Among crystals of space group R-3c that contain oxygen, one crystal with the wanted maximum zone-centre phonon frequency without LO shift

Calculations with PBE in VASP 6.6.1 are used to identify which of 11 crystals of space group R-3c that contain oxygen reaches a maximum zone-centre phonon frequency without LO shift of 586 cm⁻¹, within 10 cm⁻¹. The candidates are treated one at a time. Earlier calculations provide the volume per atom of each candidate, as listed below.

```
candidate  volume per atom (Å³)
KBiO3                    15.440
Mg4PdO6                  11.154
ZnCO3                     9.813
Ba4PdO6                  17.770
Rh2O3                    10.848
Sr4PdO6                  15.220
Ca4PdO6                  13.043
CdSiO3                    9.533
Bi2O3                    16.884
LuCrO3                   10.750
LiBiO3                   12.430
```

Earlier results for crystals of space group R-3c that contain oxygen show that those with a larger volume per atom mostly have a lower maximum zone-centre phonon frequency without LO shift, and this guides the choice among the candidates.

For Ba4PdO6, the first crystal examined, the result is 452 cm⁻¹.

Since the value is too low, the next candidate should have a smaller volume per atom. Bi2O3, with 16.884 Å³, gives 497 cm⁻¹.

A linear estimate from the last two results gives a volume per atom of about 15.132 Å³. Sr4PdO6 is nearest among those left. Its volume per atom is 15.220 Å³, and it gives 501 cm⁻¹.

The last result lies below the target, which points to a crystal with a smaller volume per atom. Ca4PdO6, at 13.043 Å³, produces 563 cm⁻¹.

The target should lie near a volume per atom of 12.235 Å³, by a straight line through the last two results. LiBiO3 has 12.430 Å³, the nearest value left. The calculation gives 585 cm⁻¹.

This is the crystal the search was meant to find, and it took five runs to reach it.